## Sr2SnO4 (I4/mmm): adjusting biaxial strain in the (110) plane to obtain a required density

This brief records a search for the biaxial strain in the (110) plane that brings the density of Sr2SnO4 (I4/mmm) to 5.71 g/cm³, to within 0.01 g/cm³, using rigid-ion Morse as implemented in LAMMPS 22 Jul 2025. Only the settings -1.6, -0.8, 0, +0.8 and +1.6 % are accessible to the calculations.

The search begins at 0 %, which gives 5.65 g/cm³.

At this stage the result is too low. It is known that stretching a crystal usually lowers its density. The search therefore moves to −0.8 %, where the value is 5.71 g/cm³. This lies within the tolerance, and the search ends here.